For GaAlP2 (P3m1), the share of P replaced by Sb is sought at which its density comes to 3.59 g/cm³, within 0.10 g/cm³, by means of PET-OMAD-S calculations performed with UPET. Calculations are available only at 0, 25, 50, 75 and 100 %, so the answer can be given only in terms of these settings.

At 25 %, the initial run produces 3.82 g/cm³. The value lies above the target, but one run alone cannot show which way to go, and a second run at 0 % therefore follows. It gives 3.24 g/cm³. The search ends without a setting that meets the tolerance. The target of 3.59 g/cm³ lies between the results at the neighbouring settings 0 % and 25 %, yet neither comes close enough, the nearer being 25 % with 3.82 g/cm³. A straight line between the two results would reach the target at about 15 %.